This search asks which share of I replaced by F gives NaI (rock salt) a volume per atom of 28.77 Å³, to within 1.00 Å³. Each step is a PET-OMAD-S calculation in UPET 0.3.1. Only the settings 0, 25, 50, 75 and 100 % are available for calculation.

At 75 %, the calculation returns 19.96 Å³.

Too low. To find the direction, we add a run at 50 % and obtain 25.26 Å³.

A straight line through the last two runs reaches the target at about 33 %. The nearest available setting is 25 %, and it gives 29.27 Å³.

That meets the target of 28.77 Å³ within the tolerance, so no further runs are needed.

The table below lists every run described above, in the order we carried them out.

```
share replaced (%),volume per atom (Å³)
75,19.96
50,25.26
25,29.27
```